## A screen of crystals that contain silicon for a given maximum zone-centre phonon frequency without LO shift

The task is to find a crystal with a maximum zone-centre phonon frequency without LO shift of 362 cm⁻¹, within 10 cm⁻¹. There are 11 crystals that contain silicon to choose from. We calculate them one by one with PET-OMat-S in UPET.

Earlier calculations give the volume per atom of each candidate. The table below lists them.

| candidate | structure | volume per atom (Å³) |
|---|---|---|
| Pd4Si3Ge | Cmc2_1 | 15.47 |
| Sc2MnSiN4 | P-6m2 | 11.60 |
| NbRuSi2 | I-4m2 | 14.47 |
| CoNi2PdSi8 | Cm | 13.80 |
| Pt2SiGe | P4/mmm | 15.76 |
| ZrSi7C8 | P3m1 | 11.20 |
| SiGe | wurtzite | 21.95 |
| ZrHfCu2Si4 | P4mm | 15.40 |
| V2Pd2Si3Ge | Pm | 14.92 |
| VW2MoSi8 | Cmmm | 13.48 |
| Ta2WSi3 | Cmcm | 16.32 |

The volume per atom helps us here. In earlier results for crystals that contain silicon, crystals with a larger volume per atom mostly had a lower maximum zone-centre phonon frequency without LO shift.

We begin with V2Pd2Si3Ge and obtain 396 cm⁻¹.

The value is above the target. Next comes Pd4Si3Ge, whose volume per atom is larger at 15.47 Å³. The result is 358 cm⁻¹.

So this is the crystal we were looking for.